### Finding the share of W replaced by Nb at which Ta3W5 (Pmmm) reaches a set mean nearest-neighbour distance

Question: which share of W replaced by Nb gives Ta3W5 (Pmmm) a mean nearest-neighbour distance of 2.8269 Å, within 0.0030 Å? It is answered by runs with PET-OMat-S in UPET 0.3.1. Results can be obtained for 0, 20, 60, 80 and 100 %, and for no other settings.

Run one is made at 100 % and gives 2.8671 Å. Result of the first run: too high, at an extreme setting. That leaves the settings on one side only. Next: 80 %, which gives 2.8362 Å.

Right direction, too short a step: 60 % is tried next and gives 2.8277 Å. That result is close enough to the target of 2.8269 Å, and the search stops after three runs.